We want a density of 8.00 g/cm³ for Sn (I4_1/amd), within 0.04 g/cm³. The setting to change is the pressure. All runs are PBEsol calculations in the unnamed plane-wave code. Only a fixed set of settings can be used. These are 0, 2, 4, 6 and 8 GPa.

We begin with 0 GPa and obtain 7.34 g/cm³. So far the result is too low. Because pressure raises the density, the next setting is 4 GPa. It gives 7.80 g/cm³. Fit a straight line to the last two points. It predicts the target at about 5.7 GPa. So we try 6 GPa, which gives 8.00 g/cm³. This meets the target. The search is over after three runs.